At which share of Zn replaced by Mg does the density of ZnO (zinc blende) reach 4.04 g/cm³, within 0.10 g/cm³? Calculations with PET-OMat-S in UPET are used to find out. No setting other than 0, 25, 50, 75 and 100 % is available for a run.

A first calculation at 0 % yields 5.45 g/cm³.

A value too high at the extreme setting leaves settings on one side only. Of these, 50 % comes next. Its result is 4.10 g/cm³.

The target was 4.04 g/cm³. This result is within the tolerance, so no further run is needed.